For IrTe2 (C2/m), the question was at which share of Te replaced by Se its lattice parameter c would equal 4.9047 Å, within 0.0200 Å. It was answered with PBEsol calculations run in GPAW. Runs were possible only at 0, 16.7, 66.7, 83.3 and 100 %.

The search began at 66.7 %, which gave 5.0353 Å. The value was above the target. With only one run the direction was unknown, so a second run followed at 16.7 %, giving 5.2200 Å. The step had been in the wrong direction. A run at 83.3 %, on the opposite side, gave 5.0198 Å. The step had been in the right direction but too short. A run at 100 %, further along, gave 4.9131 Å. The run at 100 % gave 4.9131 Å, close enough to 4.9047 Å, so no further runs were made. The search took four runs.